Here is how I searched 12 films with (10-11) faces for an ionisation energy of 6.443 eV, to within 0.100 eV. Each candidate was calculated separately with PBE in the unnamed plane-wave code. The table below lists the mean nearest-neighbour distance of each candidate, which I took from earlier calculations.

```
candidate           crystal structure                     film  mean nearest-neighbour distance (Å)
LiNbO3(10-11)                     R-3                   17.3 Å                                1.915
Na2Nb2SO5(10-11)                    –    9 Å, S at the surface                                2.026
Li2Nb2SO5(10-11)                    –    9 Å, S at the surface                                1.951
Ca2Zn3SnSb4(10-11)                  –  14 Å, Sn at the surface                                2.838
NaNbO3(10-11)                     R-3                   17.9 Å                                1.980
CaZn2Sb2(10-11)                 P-3m1                   13.8 Å                                2.769
Li2Nb2SeO5(10-11)                   –   9 Å, Se at the surface                                1.966
TiO2(10-11)                    P3_121                    3.9 Å                                1.878
Na2Nb2SeO5(10-11)                   –   9 Å, Se at the surface                                2.043
Al2O3(10-11)                     R-3c                    9.9 Å                                1.807
Ca2MgZn3Sb4(10-11)                  –  14 Å, Mg at the surface                                2.805
TiNiO3(10-11)                     R-3                    8.4 Å                                1.868
```

For films with (10-11) faces, previous results suggest that a larger mean nearest-neighbour distance tends to mean a lower ionisation energy, and I picked candidates accordingly.

1. I began with Li2Nb2SeO5(10-11) and found an ionisation energy of 6.641 eV.
2. That was too high. I tried Na2Nb2SO5(10-11) next, with a mean nearest-neighbour distance of 2.026 Å, which is larger, and found 6.372 eV.

That makes this the crystal I was after, matching 6.443 eV closely enough.